We determine the share of O replaced by N at which the maximum gap near the Fermi level of ZnO (wurtzite) reaches 1.09 eV within 0.06 eV, using HSE03 calculations in the unnamed code. Before the present calculations, each structure was relaxed with PBEsol. We considered exclusively the values 0, 4.17, 6.25 and 12.5 %.

At 4.17 %, the initial calculation yields 1.75 eV. This is too high, and one run does not indicate the direction, so a second run at 6.25 % follows. It gives 1.24 eV. Moving further in the same direction, we run at 12.5 % and obtain 1.09 eV. This lies within the tolerance of the target, so the search ends after three runs.